The work function of VRuSi (half-Heusler) is to be brought to 3.90 eV, within 0.01 eV, by choice of the thickness of a film with (110) faces. Runs at several settings are calculated with PBE in SIESTA. All structures had been relaxed beforehand, with PBEsol. No settings other than 4, 6, 8 and 10 Å are accessible for the runs.

A starting run at 8 Å yields 3.85 eV.
The value is too low. Since the direction is not yet known, 6 Å is tried next, and 3.90 eV is obtained.
With this, the target of 3.90 eV is met within the tolerance, and the search is ended.